We have 11 crystals of space group P3m1 and want the one whose band gap is 0.9 eV, give or take 0.1 eV. Each candidate is calculated separately with revPBE in GPAW. The crystal structures were relaxed beforehand with r2SCAN, not with the method used for these values.

The mean atomic mass of each candidate, known in advance, is listed here.

```
candidate      mean atomic mass (u)
MgCdSeS                          62
SrAlSiH                          36
Si7PbC8                          31
Al2BN3                           18
MgHg5Se3S3                      113
Sc2BN3                           24
Ta2W4CN5                         98
Sr4Al3GaSi4H4                    39
ZrSi7C8                          24
Si7SnC8                          26
ZrSi3Ge2C2                       43
```

What helps in picking candidates is that, for crystals of space group P3m1, earlier results mostly pair a higher mean atomic mass with a smaller band gap.

First up is Sr4Al3GaSi4H4, with a band gap of 0.5 eV. Too low. A lower mean atomic mass should help, so Si7PbC8 is next, with a mean atomic mass of 31 u, and it gives 0.1 eV. That goes against the rule of thumb: Si7PbC8 is further from the target, so the mean atomic mass alone doesn't decide it. We are below the target, so I chose Al2BN3, which has a lower mean atomic mass (18 u). The calculation gives 4.5 eV. Fitting a straight line to the last two results gives a mean atomic mass of about 29 u. The remaining candidate closest to that is Si7SnC8 (26 u), and it comes out at 0.9 eV. So this crystal is the one, found after four runs.